To find the pressure at which the mean nearest-neighbour distance of AuO2F6 (P-1) comes to 1.7489 Å, give or take 0.0004 Å, I did a series of r2SCAN+D3(BJ) runs in VASP. Runs are possible at 0, 2, 4 and 8 GPa and at no other settings.

Starting at 0 GPa, I get 1.7509 Å. The result so far is too high. Since pressure usually brings the atoms closer together, I moved to 2 GPa, which gives 1.7490 Å. This lies within the tolerance, which ends the search after two runs.